Task: among 10 point defects in crystals that contain molybdenum, find one with a change in volume per atom of 1.6 % to within 0.1 %. Candidates are calculated one after another with MACE-MPA-0+D3(BJ) in MACE 0.3.16.

Earlier calculations give the distance to the site's neighbours for all candidates, collected in this table.

\begin{tabular}{lrrr}
\hline
candidate & crystal structure & defect & mean distance to neighbours (Å) \\
\hline
MoTeS & P3m1 & P-doped, cell of 36 atoms & 2.44 \\
Mo2TeSe2S & P3m1 & As-doped, cell of 24 atoms & 2.57 \\
MoSeS & Cm & P-doped, cell of 24 atoms & 2.41 \\
Mo2TeSe3 & P3m1 & S-doped, cell of 24 atoms & 2.42 \\
WMoSe4 & P-3m1 & 16.7\% Bi & 2.79 \\
Mo4Se5S3 & P3m1 & N-doped, cell of 36 atoms & 2.04 \\
WMo2S6 & Cm & Fe-doped, cell of 27 atoms & 2.28 \\
WMoSe3S & P3m1 & 16.7\% Nb & 2.57 \\
WMo3Se2S6 & Pmm2 & Bi-doped, cell of 24 atoms & 2.84 \\
W3MoTe4Se4 & P3m1 & P-doped, cell of 36 atoms & 2.41 \\
\hline
\end{tabular}

Earlier work on point defects in crystals that contain molybdenum suggests a rule of thumb: where the distance to the site's neighbours is larger, the change in volume per atom is mostly larger too. We follow it here.

First candidate: P-doped MoTeS, with a change in volume per atom of -1.9 %.

Too low, so we chose Bi-doped WMo3Se2S6, with a larger distance to the site's neighbours of 2.84 Å. It gives 1.6 %.

This one fits 1.6 % within the tolerance, so the search ends here after two runs.